The aim is to determine the pressure at which the density of WO3 (P6/mmm) reaches 7.0 g/cm³ to within 0.1 g/cm³. The question is addressed through calculations with PBEsol in SIESTA. Runs were possible at 0, 5, 10 and 20 GPa only, and the discussion below is confined to these settings.

At 0 GPa, the initial calculation yields a value of 6.4 g/cm³. At 5 GPa, the calculation gives 6.6 g/cm³. This setting was selected because the preceding value was too low and because pressure raises the density.

The last step moved the value in the right direction but not far enough. The next calculation is therefore made further on, at 10 GPa, and gives 6.7 g/cm³. From the last two runs, a linear estimate gives about 25.0 GPa. Of the available settings, 20 GPa lies closest, and it yields 7.0 g/cm³. This is sufficiently close to the target value of 7.0 g/cm³, and the search ends here.